Our aim was to find a candidate among 10 crystals of space group P3m1 with a density of states near the Fermi level within 0.006 states/eV per atom of 0.318 states/eV per atom. The calculations were done one crystal at a time in CP2K with revPBE+D3(BJ). We start from the mean nearest-neighbour distances of the candidates, which were calculated before:

```
candidate   mean nearest-neighbour distance (Å)
Si3Ge2PbC2                               2.0717
AuBiS2                                   2.5867
In3SbPN                                  2.4122
InB2AsP2                                 2.0769
AuBiSe2                                  2.7163
Al3SbPN                                  2.1592
Hg2SnPbO5                                2.2967
Hg2GeSnO5                                2.1802
Al2InAsN2                                2.0308
Si3Ge2SnC2                               2.0608
```

Our choice was guided by earlier results for crystals of space group P3m1, where those with a larger mean nearest-neighbour distance mostly also have a higher density of states near the Fermi level.

First we calculated InB2AsP2: 0.252 states/eV per atom. That falls short of the target. Moving to a larger mean nearest-neighbour distance, we tried Hg2SnPbO5 at 2.2967 Å, which gives 0.199 states/eV per atom. With Hg2SnPbO5 the value moved the wrong way, even though the rule of thumb said otherwise. The mean nearest-neighbour distance alone does not settle it, so we went on. With the result too low, I selected AuBiSe2, which has a larger mean nearest-neighbour distance of 2.7163 Å. It yielded 0.317 states/eV per atom. This crystal fits the target of 0.318 states/eV per atom, and the search ends after three runs.